## The strain along [0001] under uniaxial stress at which GeSb4Te7 (P-3m1) reaches a target transverse strain

We search for the strain along [0001] under uniaxial stress that sets the transverse strain of GeSb4Te7 (P-3m1) to 0.29 % within 0.03 %. Each run uses rev-vdW-DF2 in Quantum ESPRESSO. Calculations are available only at -1, -0.5, +0.5 and +1 %.

We start at +0.5 %. This gives -0.12 %. The result to date is too low. The next step follows from the fact that a crystal that is stretched in one direction usually shrinks across it. Setting -0.5 % gives 0.13 %.

We draw a straight line through the last two results. It reaches the target at about -1.14 %. At -1 %, the nearest option, we obtain 0.27 %. With this result inside the tolerance, the search stops.

The following table records each run in the sequence in which it was carried out.

```
strain (%)  transverse strain (%)
0.5                         -0.12
-0.5                         0.13
-1                           0.27
```